### Finding the biaxial strain in the (0001) plane that gives MgZn4Cd3O8 (P3m1) the wanted density

At what biaxial strain in the (0001) plane does the density of MgZn4Cd3O8 (P3m1) come to 5.477 g/cm³ (within 0.006 g/cm³)? To find out, we ran PBE calculations in VASP. The available settings are 0, +0.75, +1.5 and +2.25 %, and no others can be run.

We start at 0 % and get 5.562 g/cm³. We know that stretching a crystal usually lowers its density. With the current value too high, that points toward +1.5 %, which comes out at 5.473 g/cm³. That lands within the tolerance, so we are done after two runs. If we interpolate between the runs, the value would be exactly 5.477 g/cm³ at about +1.433 %.